Goal of this workflow: a mean nearest-neighbour distance of 2.4802 Å (within 0.0060 Å) for MoSe2 (single layer), reached by adjusting the share of Se replaced by S. Each run is a PBE calculation in the unnamed code. Only the following settings are available for runs: 0, 16.7, 66.7, 83.3 and 100 %.

At 100 %, the first calculation comes out at 2.4130 Å. With the first run at the end of the range already too low, every remaining candidate lies on one side. The workflow picks 83.3 % and obtains 2.4260 Å. A straight line through the last two runs reaches the target at about 14 %. The nearest available setting is 16.7 %, which gives 2.4834 Å. This is within the tolerance of the target, so the search stops here.